For ScAg (CsCl type), the share of Ag replaced by Cu giving a density of states near the Fermi level of 0.85 states/eV per atom within 0.01 states/eV per atom is located with PBEsol calculations in VASP 6.6.1. The settings available for runs are limited to 0, 25, 50, 75 and 100 %.

The first run, at 100 %, gives 0.83 states/eV per atom.

The opening run at the outermost setting gave too low a value. The search was accordingly continued on the only side left, with 75 %, for which 0.88 states/eV per atom was obtained. No setting meets the target. The target of 0.85 states/eV per atom lies between the results for the neighbouring settings 75 % and 100 %, but neither result is within the tolerance. The closest is 100 %, with 0.83 states/eV per atom. A straight-line interpolation between the two reaches the target at about 90 %.